**Search among crystals that contain zinc for a given band gap**

The question is which of 15 crystals that contain zinc has a band gap of 1.8 eV, within 0.1 eV. The band gap is calculated for one candidate at a time with PBEsol in the unnamed code. For each candidate, shortest interatomic distance is already known from earlier calculations and is listed here:

| candidate | shortest distance (Å) |
|---|---|
| Cu2ZnSnSe4 (I-42m) | 2.38 |
| ZnTe (zinc blende) | 2.63 |
| Zn3InGaO6 (R3m) | 1.90 |
| ZnF2 (rutile) | 2.03 |
| MgZn2 (P6_3/mmc) | 2.52 |
| ZnSnO3 (R-3) | 2.02 |
| YZnCuP2 (P3m1) | 2.36 |
| Cu2ZnSnSe4 (I-4) | 2.38 |
| MnZnF6 (R-3) | 1.82 |
| ZnSiP2 (chalcopyrite) | 2.25 |
| Zn2SnO4 (spinel) | 1.98 |
| LuZn2 (Imma) | 2.50 |
| AlZnInO4 (R3m) | 1.88 |
| InGaZnO4 (R3m) | 1.91 |
| ZnS (R3m) | 2.32 |

Since earlier results for crystals that contain zinc show that a smaller band gap is mostly found together with a larger shortest interatomic distance, the candidates were chosen accordingly.

1. A first calculation for Cu2ZnSnSe4 (I-42m) yields 0.0 eV.
2. The value is too low. A candidate with a smaller shortest interatomic distance, InGaZnO4 at 1.91 Å, was calculated next and yields 1.2 eV.
3. To bring the result up, MnZnF6 was tried, having a smaller shortest interatomic distance of 1.82 Å. It gives 2.5 eV.
4. A linear estimate from the last two results places the target near a shortest interatomic distance of 1.87 Å. The closest remaining candidate is AlZnInO4, at 1.88 Å, which gives 1.8 eV.

This crystal is thus the one that was sought, found after four runs.